# GeTe (single layer): setting the film height by biaxial strain in its plane

For GeTe (single layer), we search for the biaxial strain in its plane that gives a film height of 2.98 Å, with a tolerance of 0.01 Å. The calculations use WC in Quantum ESPRESSO. Runs can only be done at the following settings: -1, 0, +1 and +2 %.

Starting at 0 %, we obtain 3.04 Å. Too high so far. To see which way the value moves, we try +1 % and get 3.01 Å. A linear estimate from the last two runs points to about +2.0 %. We take +2 %, the closest available setting, and get 2.98 Å. This is within the tolerance of the target, so the search stops here.